Search over strain along [001] under uniaxial stress for a target density in MnFeNi4Pt2 (C2/m)

We search for the strain along [001] under uniaxial stress at which the density of MnFeNi4Pt2 (C2/m) reaches 11.94 g/cm³ within 0.01 g/cm³, computing each run with MACE-MPA-0 in MACE. The setup permits runs at 0, +0.75, +1.5 and +2.25 %. No intermediate or further settings enter the calculation.

We start at +2.25 % and obtain 11.88 g/cm³. So far the value is too low. We know that stretching a crystal usually lowers its density. The next run therefore uses +0.75 % and returns 11.95 g/cm³. This lies within the tolerance, and the search ends after two runs.